Target: minimum direct gap of LiGaS2 (Pna2_1) at 3.106 eV ± 0.010 eV. Variable: thickness of a film with (010) faces. Method optB88-vdW, program CP2K. Relaxation was done separately, with PBEsol. Runs are available only at 3.9, 7.9, 11.8 and 15.8 Å.

The first calculation, at 11.8 Å, gives 2.825 eV. Below target, direction unknown from one point. Second run at 7.9 Å gives 2.826 eV. Still short of the target. Further on at 3.9 Å gives 3.103 eV. The result is close enough to 3.106 eV. Search ends.